At which pressure does the maximum zone-centre phonon frequency without LO shift of Ca2ZrSnO6 (Fm-3m) reach 987.64 cm⁻¹, within 8.00 cm⁻¹? Calculations with rigid-ion Morse in LAMMPS 22 Jul 2025 answer this question. Calculations can only be run at 0, 5, 10, 15 and 20 GPa.

With the first setting, 10 GPa, the value is 1081.51 cm⁻¹. The result exceeds the target. To find which way to move, a second run is made at 0 GPa, with 990.28 cm⁻¹. With this, the search is complete after two runs.